## Picking from films that contain selenium by work function

The aim is a crystal with a work function of 4.502 eV, within 0.050 eV, chosen from 9 films that contain selenium. Candidates are calculated one by one with PBEsol in the unnamed plane-wave code. Earlier calculations give me the mean nearest-neighbour distance for each candidate, as follows.

| candidate | crystal structure | film | mean nearest-neighbour distance (Å) |
|---|---|---|---|
| Ni3Se4(001) | C2/m | 5.3 Å | 2.2052 |
| Ba2TiMnSe6(10-10) | – | 12 Å, Se at the surface | 2.6134 |
| TaNbSe8(110) | P422 | 8.3 Å | 2.4496 |
| BaMo3Se3(10-10) | P6_3/m | 7.7 Å | 2.6863 |
| Sr2Fe2Se2OF2(100) | I4/mmm | 6.0 Å | 2.2822 |
| NbPSe(100) | Immm | 8.6 Å | 2.4478 |
| ThBiSe(100) | P4/nmm | 10.8 Å | 3.0037 |
| InAgSe2(100) | P4/nmm | 3.9 Å | 2.5408 |
| MnSe2(001) | Pa-3 | 11.6 Å | 2.3716 |

Among films that contain selenium, a larger mean nearest-neighbour distance has mostly gone with a smaller work function in earlier results, so I let that steer the search.

Starting with Ni3Se4(001), I get 5.175 eV.

Too high, then. I move to NbPSe(100), whose mean nearest-neighbour distance is larger at 2.4478 Å, and get 4.880 eV.

A linear estimate from the last two runs gives a mean nearest-neighbour distance of about 2.7587 Å. The closest candidate still available is BaMo3Se3(10-10), at 2.6863 Å, and it comes out at 2.617 eV.

From a linear estimate based on the last two results, the target should lie near a mean nearest-neighbour distance of 2.4876 Å. The closest remaining candidate is TaNbSe8(110) (2.4496 Å). It gives 4.049 eV.

So the search finds nothing. My results, read together with the rule behind the search, put the wanted mean nearest-neighbour distance between 2.4478 Å and 2.4496 Å, yet I have no untried candidate in that range. For reference, the closest value was the one for NbPSe(100), 4.880 eV.